# Finding a crystal with a target density among crystals of space group P-6m2

We searched 14 crystals of space group P-6m2 for one with a density of 16.71 g/cm³, to within 0.30 g/cm³. Candidates were calculated one after the other with PET-OMAD-S in UPET 0.3.1.

For all candidates, the mean atomic mass is already known. The values are given in the following table.

```
candidate  mean atomic mass (u)
Mo2BAs                    69.41
Sc2Zn2P2C                 42.09
LaYO3                     55.16
HfTaCu2                  121.63
TaWMoAs3                 114.25
Zr4AlSn                   85.10
Au2SnBi                  180.41
Zn2PI                     72.16
ZrTaCu2                   99.82
AlInGe4N2                 57.54
ZnAu3                    164.07
Al3Ni                     34.91
TaNb2C3                   67.13
ZnCu6Ge                   64.91
```

The choice is guided by earlier results for crystals of space group P-6m2: those with a higher mean atomic mass mostly also have a higher density.

A first calculation for HfTaCu2 gives 12.77 g/cm³. Too low a value calls for a higher mean atomic mass. The next candidate is ZnAu3, at 164.07 u, and it gives 16.75 g/cm³. This crystal therefore meets the requirement, and no further candidates need to be calculated.